# The biaxial strain in the (001) plane at which ScGaN2 (C2/m) reaches a target density

For ScGaN2 (C2/m), we search for the biaxial strain in the (001) plane that gives a density of 5.61 g/cm³ within 0.01 g/cm³. The calculations use PET-MAD-S 1.6 in UPET 0.3.1. Calculations are possible at 0, +1, +2 and +3 % and at no intermediate or further settings.

Our first run uses 0 % and returns 5.68 g/cm³. The current result is too high. It is known that stretching a crystal usually lowers its density. The search accordingly steps to +2 %, where the value becomes 5.55 g/cm³. The last two runs, joined by a straight line, point to about +1.1 %. At +1 %, the nearest available setting, the result is 5.61 g/cm³. This lies within the tolerance of the target, so the search ends.